The aim is a band gap of 1.09 eV for CuCN (P6mm), within 0.01 eV. The biaxial strain in the (11-20) plane required is searched for with rev-vdW-DF2 in Quantum ESPRESSO 7.5. Prior to these calculations, the structures had been relaxed with r2SCAN. No settings other than -1.2, 0, +1.2 and +2.4 % were considered in the runs.

Starting at +2.4 %, a value of 1.26 eV is obtained.

The first run was made at the extreme setting and gave a value that is too high, so only settings on one side remain. The next run, at 0 %, gives 1.17 eV.

Linear estimation from the last two results gives about −2.1 %. At −1.2 %, the nearest setting available, 1.10 eV is obtained.

The target is thus met within the tolerance after three runs.